For ZrHfS4 (single layer), the biaxial strain in its plane is sought at which the band gap comes to 1.41 eV (within 0.02 eV). The runs use PBEsol in Quantum ESPRESSO. Runs are possible only at the following settings: 0, +0.75, +1.5 and +3 %.

The search starts at +1.5 %, which gives 1.25 eV.

The value is below the target, but one run cannot show the direction. At +0.75 % the result is 1.16 eV.

A straight line through the last two runs reaches the target at about +2.83 %. The nearest available setting is +3 %, which gives 1.40 eV.

This matches the target of 1.41 eV within the tolerance, so the search ends after three runs.